We determine at what pressure the change in volume per atom of AlW2N3 (Immm) comes to −4.6 % within a tolerance of 0.2 %. The calculations are carried out with PET-MAD-S 1.6 in UPET 0.3.1. Runs are available at 4, 8, 12 and 16 GPa and at no other setting.

A first calculation at 12 GPa gives a value of −3.5 %. Since the value is too high and a single point cannot indicate which way to proceed, a second run at 8 GPa follows. It gives −2.4 %. From a straight line through the last two points, the target should lie at about 16.0 GPa. The closest setting that can be used is 16 GPa, which yields −4.6 %. The target of −4.6 % is thus met within the tolerance, which concludes the search.

The complete sequence of runs, from the first to the last, is given in the following table.

```
pressure (GPa),change in volume (%)
12,-3.5
8,-2.4
16,-4.6
```